Among 8 crystals of space group P4_2/mnm, one with a formation energy of -0.9686 eV/atom is sought. The tolerance is 0.0300 eV/atom. Calculations use SevenNet-l3i5 in SevenNet and cover one candidate per run. The mean nearest-neighbour distance of each candidate is known from earlier calculations. The values are listed below.

```
candidate  mean nearest-neighbour distance (Å)
Na3CuO3                                 2.0318
Na3AuO3                                 2.1504
NbO2                                    2.0277
SnO2                                    2.0920
MgBi2O6                                 2.1144
LuPd4P2                                 2.4522
Na3AgO3                                 2.1512
Zn3Co                                   2.3854
```

Guide for the search: earlier results for crystals of space group P4_2/mnm. In these, the formation energy is mostly higher where the mean nearest-neighbour distance is larger.

First, NbO2 is tried. Its formation energy is -2.4032 eV/atom. The result falls short. The search moves to a larger mean nearest-neighbour distance. The candidate is Zn3Co, at 2.3854 Å. The result is -0.0715 eV/atom. Since the value is too high, Na3AgO3 follows. Its mean nearest-neighbour distance of 2.1512 Å is smaller. The calculation gives -0.9892 eV/atom. The tolerance is met. This crystal is the result of the search.